Finding the biaxial strain in the (001) plane at which V2ZnCdO7 (C2) reaches a target volume per atom

This section determines which biaxial strain in the (001) plane brings the volume per atom of V2ZnCdO7 (C2) to 12.48 Å³ within 0.01 Å³, using LDA in Quantum ESPRESSO 7.5. Calculations are available only at 0, +0.75, +1.5 and +2.25 %.

Beginning at +2.25 %, the calculation returns 12.63 Å³. It is known that stretching a crystal usually gives it more volume. Given a result that is too high, the search continued with +1.5 %, which gave 12.55 Å³. From a linear estimate through the last two points, the target lies at about +0.84 %. The next run therefore uses +0.75 % and gives 12.48 Å³. This meets the target 12.48 Å³ within the tolerance, and no further run is needed.

Every run mentioned above appears in the following table, ordered as the runs were carried out.

```
strain (%)  volume per atom (Å³)
2.25                       12.63
1.5                        12.55
0.75                       12.48
```